Task: find the strain along [010] under uniaxial stress that gives HfS3 (P2_1/m) a minimum direct gap of 1.168 eV, within 0.005 eV. The answer comes from N12 calculations done in VASP 6.6.1. The structures come from an earlier relaxation with HSE06+D3. Runs can only be done at -0.5, 0, +0.5 and +1 %.

The first run, at 0 %, gives 1.202 eV. The value lies above the target. Since the direction is not yet known, a second run follows at −0.5 %. It gives 1.171 eV. This result is close enough to the target, so no further run is needed.